# Setting share of S replaced by Se so that CuInS2 (P-4m2) has the wanted onset of strong absorption

Search over share of S replaced by Se for CuInS2 (P-4m2): the onset of strong absorption should come to 2.511 eV within 0.020 eV. Calculations: r2SCAN (shifted to the HSE06 gap), VASP. Calculations can be done at 0, 12.5, 62.5 and 87.5 % only.

At 62.5 % the calculation gives 2.135 eV. This is too low, but one point gives no direction. Trying 12.5 %, which gives 2.443 eV. From a linear estimate, the target lies at about 1 %. Running the nearest setting, 0 %: 2.516 eV. This meets the target within the tolerance, and no further runs are needed.

The table gives every run in the order it was carried out.

| share replaced (%) | onset of absorption above 10 per μm (eV) |
|---|---|
| 62.5 | 2.135 |
| 12.5 | 2.443 |
| 0 | 2.516 |